This part of the work searches over biaxial strain in the (001) plane for Ni2CuSn (Ama2) until its density matches 9.61 g/cm³ to within 0.01 g/cm³, using PBEsol calculations in VASP. Only -0.5, 0, +0.5 and +1 % are open to us as settings for the runs.

At −0.5 %, the starting point, the result is 9.74 g/cm³. Our current value is too high, and stretching a crystal usually lowers its density. That tells us which side to search, so the next setting was +0.5 %, giving 9.65 g/cm³.

A straight line through the last two runs reaches the target at about +0.94 %. The nearest setting we can use is +1 %, which gives 9.60 g/cm³. We are now within the tolerance of the target, so no further runs are needed. In total the search took three runs.